### Search over biaxial strain in the (100) plane for a set minimum direct gap of BaTiTe2H2 (Pmm2)

Question: at which biaxial strain in the (100) plane does the minimum direct gap of BaTiTe2H2 (Pmm2) reach 0.47 eV, within 0.01 eV? Calculations with HSE03 in VASP are used to find out. Structures used here were first relaxed at the PBE level. Runs can be done only at 0, +0.75, +1.5 and +2.25 %.

Starting at +1.5 %, the calculation gives 0.41 eV. The value is below the target. To learn the direction, 0 % is tried next and gives 0.53 eV. Drawing a straight line through the two latest results points to roughly +0.75 %. At +0.75 %, the nearest setting, the value is 0.47 eV. Close enough to 0.47 eV. Stopped after three runs.